To establish the pressure that gives NbAl6W (P4/mmm) a mean nearest-neighbour distance of 2.7022 Å, within 0.0040 Å, a series of r2SCAN+SOC calculations is run in the unnamed code. Calculations are available only at 0, 4, 8, 12 and 16 GPa.

Initially, a run is made at 16 GPa. It returns 2.6198 Å. Because pressure usually brings the atoms closer together, a value that is too low points to 12 GPa as the next setting. This run gives 2.6375 Å. A linear estimate from the last two runs places the target at about -2.6 GPa. The run is made at 0 GPa, the nearest available setting, and gives 2.7012 Å. This lies within the tolerance, and no further runs are required.